Candidates from a set of 9 crystals that contain silicon are calculated one at a time with PBEsol+D3(BJ) in GPAW, until one shows a band gap of 3.03 eV within 0.10 eV. All crystal structures are relaxed beforehand with r2SCAN.

The following table gives the mean atomic mass of each candidate, available before the search.

```
candidate          mean atomic mass (u)
Si4Ge3Pb2C3 (Cm)                   65.1
Zn4SiSnO8 (F-43m)                  38.3
ZnCdSiGeO6 (R3)                    37.4
ZnSiCl6 (P3)                       38.3
SiGeO4 (P2_1/c)                    27.5
Si3Sb4 (Fd-3m)                     81.6
Si4GeSn2C5 (P3m1)                  40.2
SnSiO4 (P-6m2)                     35.1
ZnSiCl6 (R-3)                      38.3
```

We rely on earlier results for crystals that contain silicon, in which a higher mean atomic mass mostly accompanies a smaller band gap, to select among the candidates.

We start with Si4Ge3Pb2C3, whose band gap comes out at 0.00 eV.

Since the result is too low, the next candidate has a lower mean atomic mass. For SnSiO4 (35.1 u), we obtain 2.80 eV.

The value falls short of the target, and we choose SiGeO4, whose mean atomic mass is lower at 27.5 u. It gives 3.10 eV.

This crystal is the one sought, and the search ends.